## A search through crystals of two elements for a given density

This search covers 11 crystals of two elements. The goal is a density of 7.4 g/cm³, within 0.2 g/cm³. Candidates are calculated one at a time with CHGNet 0.3.0 in the chgnet package. The following table gives the known mean atomic mass of every candidate.

| candidate | structure | mean atomic mass (u) |
|---|---|---|
| VGa | Cmcm | 60 |
| AlCo | CsCl type | 43 |
| FeCo3 | Cu3Au type | 58 |
| Mg2Cu | antifluorite | 37 |
| ZrC2 | P6/mmm | 38 |
| ScNi | CsCl type | 52 |
| NiCu | R-3m | 61 |
| Al2O3 | C2/m | 20 |
| Pt2Mo | Immm | 162 |
| YFe3 | R-3m | 64 |
| Si2C | P3m1 | 23 |

Among crystals of two elements, a higher mean atomic mass mostly goes with a higher density. This is known from earlier results. It guides the choice of candidates.

1. We begin with Mg2Cu, which gives 3.1 g/cm³.
2. The result is below the target. The next candidate should have a higher mean atomic mass. We take YFe3, whose mean atomic mass is 64 u. It gives 6.9 g/cm³.
3. Too low. We move to a higher mean atomic mass and choose Pt2Mo (162 u). The result is 17.3 g/cm³.

Look at the range of mean atomic mass that the search points to. It runs from 64 u to 162 u. This range follows from the results so far and from the rule that guided the search. None of the remaining candidates lies in it. Of all crystals tried in the three runs, YFe3 came nearest, at 6.9 g/cm³. So the search ends without finding the wanted crystal.